The task is to find, among 15 crystals that contain boron, a crystal with a maximum zone-centre phonon frequency without LO shift of 994 cm⁻¹, within 20 cm⁻¹. Each candidate is calculated in turn with PET-OMat-S in UPET. For each candidate, the mean nearest-neighbour distance is known from earlier calculations and appears below.

| candidate | mean nearest-neighbour distance (Å) |
|---|---|
| In4BAs2P3 (R3m) | 2.444 |
| Ga2BP3 (I-4m2) | 2.212 |
| In2BSbAs2 (Imm2) | 2.335 |
| GaIn3BN5 (R3m) | 1.947 |
| CrCoB8 (C2/m) | 1.784 |
| InCuB2C2 (P-3m1) | 1.953 |
| CrFeBSb (Pmn2_1) | 2.185 |
| KBS2 (R3m) | 2.135 |
| AlGa4BN6 (P3m1) | 1.849 |
| BPC2 (P222_1) | 1.713 |
| InB6Sb7 (R3m) | 2.337 |
| Y2ScBN4 (Pmm2) | 1.943 |
| Mn5Fe5Si2B4 (Cm) | 2.114 |
| Sc2Al3BN6 (Cm) | 1.829 |
| Hf6AlBSb (P-6) | 2.727 |

In earlier results for crystals that contain boron, mean nearest-neighbour distance and maximum zone-centre phonon frequency without LO shift mostly move in opposite directions: a larger mean nearest-neighbour distance tends to mean a lower maximum zone-centre phonon frequency without LO shift.

Our first calculation is for Mn5Fe5Si2B4, and it gives a maximum zone-centre phonon frequency without LO shift of 599 cm⁻¹. That is too low, so the next candidate should have a smaller mean nearest-neighbour distance: BPC2, with 1.713 Å. It gives 1003 cm⁻¹. This crystal is the one we were looking for, and the search stops here.